**Finding the biaxial strain in the (001) plane at which NaAlH4 (I4_1/a) reaches a set density**

Goal: a density of 1.368 g/cm³ for NaAlH4 (I4_1/a), within 0.004 g/cm³, by adjusting the biaxial strain in the (001) plane. All runs use PBE+D3 in GPAW 26.7.0. Only the following settings can be used for a run: -4.5, -3, -1.5 and 0 %.

The first run, at -4.5 %, gives 1.423 g/cm³. So far the result has been too high. Stretching a crystal usually lowers its density, which is why I chose -1.5 % for the next run. The result was 1.367 g/cm³.

The search is complete after two runs, as the result falls within the tolerance. Exactly 1.368 g/cm³ would lie at about -1.55 %, interpolated between the runs.